Here the target is an effective electron mass of 0.219 mₑ, within 0.020 mₑ. There are 13 crystals that contain antimony to choose from. We work through them one at a time with LAK in VASP. Structural relaxation was done first, with PBE, not with the method used for the values here. Earlier calculations give the band gap of each candidate. They are listed below.

```
candidate      structure  band gap (eV)
Al2GaSb2As          P3m1            0.7
Al5SbAs3P            R3m            1.1
CdHgSb2S4Cl2      Pmn2_1            1.9
AlGaSbAs              Pc            0.8
Sr4Sb2O           I4/mmm            1.4
CaIn2SbP          P6_3mc            0.4
Al3In3Sb2AsP3       P31m            0.5
TaSbO5              I4mm            2.4
BiSbAs2O10           P-1            1.5
TaPb2SbS6           C2/m            0.7
Na6BiSbO8             P2            1.6
Sn2Sb2O7           Fd-3m            2.6
Al4Sb3As           P-43m            1.3
```

Among crystals that contain antimony, a larger band gap mostly goes with a larger effective electron mass. We use this to choose the next candidate. First up is TaSbO5, with a result of 0.881 mₑ. The result is above the target. We move to CaIn2SbP, with a smaller band gap of 0.4 eV. Its result is 0.227 mₑ. The search ends here. This crystal is the one.